**Choosing the share of Hf replaced by Zr for a wanted lattice parameter a of HfNbCN (R3m)**

Target: a lattice parameter a of 3.1820 Å for HfNbCN (R3m), within 0.0001 Å. The share of Hf replaced by Zr is varied in r2SCAN+D3(BJ)-ATM runs with the unnamed code. We can run at 0, 7.69, 14.29 and 25 % only.

The search starts at 25 %, which gives 3.1880 Å. Because the first run already sits at the end of the available range and its result is too high, the search continues on the one remaining side with 14.29 %, which yields 3.1820 Å. This is within tolerance of the target, so the search ends.